At which biaxial strain in the (001) plane does the strain normal to the plane of Co3Ni2Si10 (Immm) equal -0.849 %, within 0.200 %? r2SCAN calculations in VASP 6.6.1 are used to answer this. Runs are available at -2, -1, +1 and +2 % and at no intermediate or further settings.

The first run, at +2 %, gives -1.543 %.
So far the result is too low. From physics, a crystal that is stretched in a plane usually gets thinner across it. Accordingly, +1 % was run next, and it gave -0.797 %.
Since this is close enough to -0.849 %, the search is complete.